### Search for a target Debye temperature among crystals that contain arsenic

We looked for a Debye temperature of 359 K, within 10 K, among 12 crystals that contain arsenic. One candidate at a time was calculated with r2SCAN in VASP. The table below lists the volume per atom of each candidate, taken from earlier calculations.

```
candidate    structure  volume per atom (Å³)
AlBAs2           P-4m2                18.138
Cd2Si2Sb3As         C2                28.693
TiAs         rock salt                17.329
Ga3Sb2As          Imm2                26.746
Al3GaSb3As         R3m                27.659
LaAs         rock salt                29.752
KSn2AsBr2        P-6m2                31.179
B2SbAs             R3m                15.952
Al3BiSbAs         P3m1                28.023
AlInAs2          I-42d                25.431
Al3GaSbAs3          Pm                24.362
AlGa2As2P         Imm2                21.943
```

Among crystals that contain arsenic, a larger volume per atom mostly goes with a lower Debye temperature, according to earlier results. We use this to guide the search.

We started with B2SbAs, which gave 562 K. Since the value was above the target, we chose a crystal with a larger volume per atom. The choice was AlInAs2, at 25.431 Å³, which gave 312 K. A linear estimate based on the last two results points to a volume per atom of about 23.649 Å³. The next candidate was therefore Al3GaSbAs3, at 24.362 Å³, which gave 353 K. After three runs, Al3GaSbAs3 gave 353 K, which meets the target of 359 K.